The aim was to find the thickness of a film with (11-20) faces that brings the minimum direct gap of YH2Cl (P6/mmm) to 4.07 eV, within 0.10 eV. I calculated it with HSE06 in Quantum ESPRESSO. All calculations start from structures that I relaxed earlier with r2SCAN. Calculations are possible at 3.8, 7.6, 11.4 and 15.2 Å only, and at no other setting.

At 7.6 Å, the first run gives 2.94 eV.

The value is too low. With a single run the direction is not yet clear, so I tried 15.2 Å next, which gives 1.93 eV.

The last step went the wrong way, so I ran 3.8 Å, on the other side. It gives 4.04 eV.

This is within the tolerance, so I ended the search here.